### Finding the biaxial strain in the (001) plane at which WSnO5 (Pm) attains a chosen mean nearest-neighbour distance

Using SevenNet-0 in SevenNet 0.13.0, I searched for the biaxial strain in the (001) plane at which the calculated mean nearest-neighbour distance of WSnO5 (Pm) equals 1.934 Å to within 0.001 Å. Calculations can be carried out only at the following settings: -1.5, -0.75, 0, +0.75 and +1.5 %.

My first run used 0 % and gave a value of 1.929 Å. The value obtained so far was too low. Since stretching a crystal usually moves its atoms apart, I chose +1.5 % as the next setting, which gave 1.933 Å. With this value inside the tolerance, I stopped the search after two runs in total.